Which biaxial strain in the (0001) plane gives BaTiO3 (R3m) a strain normal to the plane of -0.301 %, within 0.060 %? Runs with PBE in Quantum ESPRESSO settle it. No setting other than -2.4, -1.2, +1.2 and +2.4 % can be run.

At +2.4 %, the first result is -0.463 %.

The current result is too low. Because a crystal that is stretched in a plane usually gets thinner across it, the step goes to -1.2 %. It gives 0.316 %.

A straight line through the last two runs reaches the target near +1.7 %. The nearest available setting is +1.2 %, which gives -0.263 %.

The result is close enough to -0.301 %, and the search ends here.